Selecting among crystals that contain vanadium by density of states near the Fermi level

This memo describes a search among 13 crystals that contain vanadium for a crystal whose density of states near the Fermi level is 0.537 states/eV per atom, within 0.010 states/eV per atom. Each candidate is calculated in turn with PBEsol in SIESTA 5.4.2. Previous calculations provide the mean nearest-neighbour distance for all candidates, summarised here.

<table>
<tr><th>candidate</th><th>mean nearest-neighbour distance (Å)</th></tr>
<tr><td>VZn2Au (P4/mmm)</td><td>2.68</td></tr>
<tr><td>VNiSi2Ge2 (F222)</td><td>2.60</td></tr>
<tr><td>TiVAl2 (P4/mmm)</td><td>2.71</td></tr>
<tr><td>TiVC2 (Pmmm)</td><td>2.09</td></tr>
<tr><td>VWN2 (Imm2)</td><td>2.11</td></tr>
<tr><td>NaVS2 (R-3m)</td><td>2.53</td></tr>
<tr><td>TiVSi2 (P2_1/m)</td><td>2.44</td></tr>
<tr><td>V2C (CdI2 type)</td><td>2.01</td></tr>
<tr><td>TaVBe2C2 (P-6m2)</td><td>1.96</td></tr>
<tr><td>VMoN2 (P-6m2)</td><td>2.09</td></tr>
<tr><td>Ti2VC3 (Immm)</td><td>2.11</td></tr>
<tr><td>VO2 (rutile)</td><td>1.91</td></tr>
<tr><td>ZrV2C (Cmcm)</td><td>2.27</td></tr>
</table>

For crystals that contain vanadium, earlier results indicate that the density of states near the Fermi level is mostly higher where the mean nearest-neighbour distance is larger. The choice of candidates follows this trend. First, NaVS2 is calculated, giving 1.049 states/eV per atom. That is too high. A candidate with a smaller mean nearest-neighbour distance is needed, so TaVBe2C2 (1.96 Å) comes next and gives 0.459 states/eV per atom. A linear estimate from the last two results places the target near a mean nearest-neighbour distance of 2.04 Å. The closest remaining candidate is V2C (2.01 Å), which gives 0.507 states/eV per atom. The result is below the target. We therefore move to a crystal with a larger mean nearest-neighbour distance, namely TiVC2 (2.09 Å), which gives 0.544 states/eV per atom. This crystal meets the requirement, and the search ends here.